Here the goal is a substitution energy of 4.4 eV, to within 0.1 eV, among 11 point defects in crystals that contain lithium. I did the calculations one by one with PBE in VASP. From earlier calculations I already had the change in volume per atom of each candidate:

| candidate | crystal structure | defect | change in volume (%) |
|---|---|---|---|
| Li3Au | Fm-3m | Ag-doped, cell of 32 atoms | 0.88 |
| SrLi2HfGe2 | P-62m | As-doped, cell of 36 atoms | 0.05 |
| LiSn2SbO6 | R3 | In-doped, cell of 30 atoms | −0.63 |
| LiNbO3 | R3c | Pb-doped, cell of 40 atoms | 5.42 |
| Li2PtSb | F-43m | Si-doped, cell of 32 atoms | −2.14 |
| SrLi4S2Br2 | P4/mmm | Ag-doped, cell of 36 atoms | 0.97 |
| LiPSe2 | Cc | I-doped, +2.4% biaxial strain in the (100) plane, cell of 32 atoms | 0.30 |
| Li2S | antifluorite | Cd-doped, cell of 48 atoms | 3.06 |
| CaLi3MnN3 | R-3 | Cu-doped, cell of 32 atoms | 0.11 |
| LiCuAg6O4 | I222 | N-doped, cell of 24 atoms | 0.16 |
| NaLiNb2O6 | R3 | Mg-doped, cell of 40 atoms | −2.01 |

I chose the next candidate using a trend from earlier results: for point defects in crystals that contain lithium, a larger change in volume per atom mostly means a higher substitution energy.

I began with Mg-doped NaLiNb2O6. Its substitution energy comes out at −0.2 eV. The value is too low, so Cd-doped Li2S is tried next for its larger change in volume per atom of 3.06 %. It gives 3.4 eV. To bring the value up, Pb-doped LiNbO3 is chosen for its larger change in volume per atom (5.42 %). Result: 4.4 eV. This is the one, and the search ends here.